Calculations with PBE in SIESTA are used to identify the biaxial strain in the (0001) plane that brings the minimum direct gap of Al3GaSb4 (R3m) to 0.262 eV, within 0.020 eV. Only the settings -1.5, -0.75, 0, +0.75 and +1.5 % are accessible to calculation.

The search begins at 0 %, where the result is 0.540 eV. As the value is too high and the direction of change is not yet known, a second run at -0.75 % is performed, with a result of 0.605 eV.

The value moved away from the target. The direction is therefore reversed, and a run at +0.75 % produces 0.397 eV. A straight line fitted to the last two values meets the target at approximately +1.72 %. The run at +1.5 %, the setting closest to this estimate, returns 0.257 eV. This value lies within the tolerance, and the search concludes.

The runs described above are listed in the following table in the order in which they were carried out.

```
strain (%)	minimum direct gap (eV)
0	0.540
-0.75	0.605
0.75	0.397
1.5	0.257
```